### Selecting from crystals of space group Pmc2_1 by density of states near the Fermi level

We calculate the density of states near the Fermi level of 15 crystals of space group Pmc2_1 one after another, with PBEsol in SIESTA, until one lands within 0.02 states/eV per atom of 0.36 states/eV per atom. Structure relaxation precedes these calculations and uses PBE.

The mean atomic mass of every candidate is already known:

| candidate | mean atomic mass (u) |
|---|---|
| Ru2AsP | 77.01 |
| NiPdGe2 | 77.59 |
| NiPtSiGe | 88.62 |
| Pt2SiGe | 122.72 |
| ZrHfSi2 | 81.47 |
| NiPdSi2 | 55.32 |
| ZrVSi2 | 49.58 |
| PdPtSi2 | 89.42 |
| ZrTaSi2 | 82.09 |
| ZrTiSi2 | 48.82 |
| NiPdSn2 | 100.63 |
| FeNiGe2 | 64.95 |
| ZrNbSi2 | 60.08 |
| CoNiSi2 | 43.45 |
| GaNi2As | 65.51 |

Earlier results on crystals of space group Pmc2_1 guide the selection. Where the mean atomic mass is higher, the density of states near the Fermi level is mostly lower.

1. We start with NiPdGe2. Its density of states near the Fermi level comes out as 0.30 states/eV per atom.
2. The result stays under the target. The next candidate, GaNi2As, has a lower mean atomic mass (65.51 u) and gives 0.38 states/eV per atom.

The result matches the target of 0.36 states/eV per atom within the tolerance. This is the crystal the search looks for.